The goal is to find the pressure that brings the lattice parameter b of HfSi2GeO8 (Imm2) to 6.3647 Å, with a tolerance of 0.0100 Å. Each run is a SevenNet-l3i5 calculation in SevenNet. The available runs cover 0, 5, 10 and 20 GPa, and no other settings.

The first run, at 0 GPa, gives 6.4279 Å. We move to 10 GPa, since the value so far is too high and pressure usually shortens the lattice parameters. This run gives 6.3155 Å.

Fitting a straight line through the last two runs gives about 5.6 GPa for the target. The next run is therefore at 5 GPa, the nearest available setting, and gives 6.3686 Å. That is close enough to the target of 6.3647 Å, and we stop after three runs.